Finding the share of Se replaced by Te that gives GeSe (single layer) a chosen lattice parameter a

For GeSe (single layer), we search for the share of Se replaced by Te that brings the lattice parameter a to 4.2313 Å, accepting any result within 0.0100 Å. All runs use PBE in GPAW 26.7.0. Runs are available at 0, 25, 50, 75 and 100 % and at no other settings.

We begin at 75 % and obtain 4.1815 Å. This is too low. With a single run we cannot tell which direction to move, so a second run is made at 100 %. It gives 4.2254 Å. With this result inside the tolerance, we stop after two runs.